We looked for the biaxial strain in the (0001) plane at which the minimum direct gap of AlGaInP3 (P3m1) comes to 1.14 eV, allowing a tolerance of 0.01 eV. Each run used PBEsol in the unnamed plane-wave code. Calculations are available only at the following settings: -2, -1, 0, +1 and +2 %.

Starting from 0 %, the first result is 1.08 eV. Too low so far, and one point is not enough to choose a direction. The second run, at -1 %, gives 1.14 eV. The search is finished: the result lies within the tolerance, reached in two runs.